## Locating a desired in-plane Young's modulus among single layers

We sought, among 9 single layers, one with an in-plane Young's modulus of 46.3 N/m, within 1.0 N/m. The in-plane Young's modulus was calculated for one candidate at a time, using PET-OMAD-S in UPET 0.3.1. Earlier calculations provide the mean nearest-neighbour distance for every candidate, as given below.

```
candidate  mean nearest-neighbour distance (Å)
GeSnTe2                                   2.81
HfWTe3S                                   2.59
TiMoTe4                                   2.72
BSb                                       2.14
GaTe                                      2.55
SnS                                       2.56
GeBi2S4                                   2.69
PbBr2                                     3.03
BiSbSe3                                   2.85
```

In earlier results for single layers, those with a larger mean nearest-neighbour distance were mostly found to have a lower in-plane Young's modulus, and the candidates were selected accordingly.

1. For GaTe, the first candidate, the calculated in-plane Young's modulus is 54.6 N/m.
2. With the value above the target, we turned to GeBi2S4, whose mean nearest-neighbour distance is larger at 2.69 Å, giving 64.3 N/m.
3. Moving away from the target, the result of GeBi2S4 shows that the mean nearest-neighbour distance is not the only relevant factor. We continued with further candidates. Next, BiSbSe3 was chosen for its larger mean nearest-neighbour distance of 2.85 Å, since the previous value was too high. It yields 46.8 N/m.

Since its value matches the target of 46.3 N/m within the tolerance, this crystal is the one that was looked for.